Calculations with PET-OMat-S in UPET were used to establish at which biaxial strain in the (100) plane the volume per atom of HfTi2VO8 (Cmm2) comes to 10.99 Å³, with a tolerance of 0.02 Å³. Of all conceivable settings, runs are possible only at -1, -0.5, 0, +0.5 and +1 %.

The first run, at +1 %, gave 11.29 Å³. As the result is too high and stretching a crystal usually gives it more volume, the search was moved accordingly. With 0 %, 11.12 Å³ was obtained.

The change was in the right direction but insufficient, and -0.5 % was therefore tried next, yielding 11.03 Å³. Since the target was approached but not reached, the setting was taken further to -1 %, where 10.94 Å³ was obtained. Neither -1 % nor -0.5 % gives a result within the tolerance of the target, although 10.99 Å³ lies between the two. No further settings are available between them. The best result is 11.03 Å³, obtained with -0.5 %, and the target corresponds to about -0.72 % on a straight line between the two results.